The biaxial strain in the (0001) plane at which the minimum direct gap of RbLaS2 (R-3m) comes to 2.751 eV, within 0.009 eV, is sought. Calculations were performed with PBE in VASP. No settings other than -2, -1, 0, +1 and +2 % were considered in the calculations.

At 0 %, the first run yields 2.885 eV. The value is too high. Since one run does not show which way to go, a second run is made at −2 %. It gives 2.752 eV. The target 2.751 eV is thereby reached within the tolerance, and no further runs were made.